Which of the crystals of space group P2_13 has the wanted formation energy

Calculations in SIESTA 5.4.2 with PBE give the formation energy of one candidate at a time. The search covers 9 crystals of space group P2_13. The target is −0.44 eV/atom, within 0.04 eV/atom.

From earlier calculations, we already have the volume per atom for each candidate:

```json
[
  {"candidate": "OsSi", "volume per atom (Å³)": 13.785},
  {"candidate": "Hg3PClO4", "volume per atom (Å³)": 15.897},
  {"candidate": "Hg3PIO4", "volume per atom (Å³)": 17.031},
  {"candidate": "FeSi", "volume per atom (Å³)": 11.121},
  {"candidate": "Hg3PBrO4", "volume per atom (Å³)": 16.279},
  {"candidate": "RuSi", "volume per atom (Å³)": 13.370},
  {"candidate": "BeAu", "volume per atom (Å³)": 13.086},
  {"candidate": "NiSi", "volume per atom (Å³)": 11.614},
  {"candidate": "CoSi", "volume per atom (Å³)": 10.974}
]
```

For crystals of space group P2_13, earlier results help. When the volume per atom is larger, the formation energy is mostly lower. The choice follows this trend.

1. For Hg3PBrO4, the first candidate, the calculation gives −1.27 eV/atom.
2. Too low. We move to a smaller volume per atom and pick FeSi (11.121 Å³). The result is −0.46 eV/atom.

It meets the tolerance. This crystal is the answer, found after two runs.